Using VASP with r2SCAN, we determine the strain along [001] under uniaxial stress at which the uniaxial stress of PdPb2 (I4/mcm) comes to 1.34 GPa, allowing a tolerance of 0.20 GPa. Runs are limited to -3, -1.5, +1.5 and +3 %, and no intermediate settings are available.

At +3 %, the starting point, the result is 1.74 GPa. So far the value is too high. It is known that more stretching needs more tensile stress. The search therefore moves to -1.5 %, which gives -1.24 GPa. As the target lies between what was found at -1.5 % and at +3 %, the search continues at +1.5 %, which gives 0.97 GPa. The target of 1.34 GPa falls between the results obtained for +1.5 % and +3 %, two adjacent settings, and both miss it by more than the tolerance. The search therefore ends with +1.5 % as the closest setting, at 0.97 GPa. A straight line through the two results reaches the target near +2.2 %.